At which biaxial strain in the (0001) plane does the strain normal to the plane of Mg2GeO4 (P-3m1) come to −0.308 %, to within 0.030 %? This is answered here by PBE calculations using CP2K. No settings other than -1, -0.5, +0.5 and +1 % are available for runs.

The initial run is carried out at −0.5 % and gives 0.163 %. A value that is too high has been obtained up to this point. Given that a crystal that is stretched in a plane usually gets thinner across it, the next run is made at +0.5 %. The result is −0.164 %. A linear estimate from the last two results places the target near +0.94 %. The closest setting available is +1 %, which yields −0.325 %. The result agrees with the target, −0.308 %, to within the tolerance. The search is therefore stopped.